Finding the thickness of a film with (101) faces that brings WSi2 (I4/mmm) to a chosen density of states near the Fermi level

At which thickness of a film with (101) faces does the density of states near the Fermi level of WSi2 (I4/mmm) reach 0.663 states/eV per atom, within 0.010 states/eV per atom? Calculations with PBE in VASP answer this. Only the settings 6, 9, 12 and 14.9 Å are available for calculation.

At 12 Å, the calculation returns 0.434 states/eV per atom. We are below the target but cannot yet tell which way to move, so the next run uses 9 Å and returns 0.448 states/eV per atom. The last step went the right way but not far enough, so we move on to 6 Å. It gives 0.657 states/eV per atom. That meets the target of 0.663 states/eV per atom within the tolerance, so no further runs are needed.